Our task is to find the pressure for which the change in volume per atom of Mg3ZnO4 (Pm-3m) comes to −2.792 %, allowing a deviation of 0.300 %. The calculations are done with r2SCAN in the unnamed code. Only a fixed set of settings is available for the runs, namely 5, 10, 15 and 20 GPa.

At 20 GPa, the starting point, the calculation yields −9.046 %.

We started at the edge of the range of settings. That result was too low, which left only the settings on one side as candidates. Of these, 10 GPa came next, with a result of −5.054 %.

A straight line through the last two runs reaches the target at about 4.3 GPa. The nearest available setting is 5 GPa, which gives −2.693 %.

This meets the target within the tolerance, and the search stops here. All together, three runs were made.